Sought is the one among 12 crystals that contain gallium whose formation energy equals 0.090 eV/atom within 0.020 eV/atom. Each candidate is calculated in turn with PBE using VASP 6.6.1.

For each candidate, earlier calculations provide the mean nearest-neighbour distance:

| candidate | structure | mean nearest-neighbour distance (Å) |
|---|---|---|
| ScAlGaBP4 | Pm | 2.209 |
| ScAl2Ga3N6 | Cm | 1.939 |
| Al5GaInAs7 | Cm | 2.492 |
| GaIn2N3 | Cm | 2.057 |
| AlGa4InSb6 | Cm | 2.703 |
| EuGaRu2As | I4mm | 2.612 |
| Al2GaInN4 | Pmm2 | 1.930 |
| Al2Ga3SbN6 | Cm | 1.951 |
| Al2GaInSb4 | I-42m | 2.713 |
| Ga6BiSb5 | P-4m2 | 2.703 |
| AlGa | CsCl type | 2.852 |
| Mn6Ga2CN | P4/mmm | 2.045 |

Among crystals that contain gallium, a larger mean nearest-neighbour distance has mostly gone with a higher formation energy in earlier results, and the search uses this as a guide. The search begins with Al5GaInAs7, which gives -0.425 eV/atom. This is too low, so a crystal with a larger mean nearest-neighbour distance comes next: AlGa, whose mean nearest-neighbour distance is 2.852 Å. It gives 0.078 eV/atom. This is the crystal that was looked for, and the search ends here.